In this exercise, the net spin moment per atom of 11 films that contain boron is calculated one candidate at a time, using r2SCAN in the unnamed code, until one comes within 0.03 μB of 0.32 μB. Structural relaxation was done beforehand, with PBEsol. The table below lists the density of states near the Fermi level of every candidate, taken from earlier calculations.

<table>
<tr><th>candidate</th><th>crystal structure</th><th>film</th><th>DOS within 0.2 eV of the Fermi level (states/eV per atom)</th></tr>
<tr><td>FeNiB2(010)</td><td>–</td><td>7 Å, Fe at the surface</td><td>0.385</td></tr>
<tr><td>Fe2B(101)</td><td>I4/mcm</td><td>6.4 Å</td><td>0.416</td></tr>
<tr><td>Fe2MoB4(001)</td><td>–</td><td>12 Å, Fe at the surface</td><td>0.355</td></tr>
<tr><td>Fe2CoNi3B3(010)</td><td>–</td><td>8 Å, Co at the surface</td><td>0.481</td></tr>
<tr><td>FeCoB2(100)</td><td>I-4m2</td><td>4.4 Å</td><td>0.590</td></tr>
<tr><td>FeOsMoB4(001)</td><td>–</td><td>12 Å, Os at the surface</td><td>0.370</td></tr>
<tr><td>Fe3Co2Ni5B10(010)</td><td>–</td><td>7 Å, Co at the surface</td><td>0.442</td></tr>
<tr><td>MnFeB2(100)</td><td>–</td><td>7 Å, Fe at the surface</td><td>0.511</td></tr>
<tr><td>FeNiB(010)</td><td>–</td><td>8 Å, Fe at the surface</td><td>0.487</td></tr>
<tr><td>Co3B(100)</td><td>Pnma</td><td>7.6 Å</td><td>0.767</td></tr>
<tr><td>CoNiB(010)</td><td>Ima2</td><td>9.8 Å</td><td>0.600</td></tr>
</table>

Previous work on films that contain boron shows that a higher density of states near the Fermi level mostly comes with a larger net spin moment per atom, which gives us a sensible order in which to try the candidates.

1. The search begins with Co3B(100), for which the result is 1.09 μB.
2. This is too high, so the next candidate should have a lower density of states near the Fermi level: FeCoB2(100), with 0.590 states/eV per atom. It gives 0.66 μB.
3. A straight line through the last two results puts the target at a density of states near the Fermi level of about 0.450 states/eV per atom. Of the remaining candidates, Fe3Co2Ni5B10(010) comes nearest (0.442 states/eV per atom), and it gives 0.33 μB.

This crystal meets the requirement, so no further candidates need to be checked.